At which biaxial strain in the (0001) plane does the density of Zn4TeSe2S (P3m1) reach 4.948 g/cm³, within 0.007 g/cm³? We answer this with Stillinger-Weber calculations in LAMMPS. We can run the calculation at 0, +0.8, +1.6 and +2.4 %, but not at any other setting.

At 0 %, the first result is 5.081 g/cm³. Setting +0.8 % is tried next and gives 5.037 g/cm³. The choice follows from the last result being too high, since stretching a crystal usually lowers its density. A straight line through the last two runs reaches the target at about +2.42 %. The nearest available setting is +2.4 %, which gives 4.948 g/cm³. That meets the target of 4.948 g/cm³ within the tolerance. The search ends after three runs.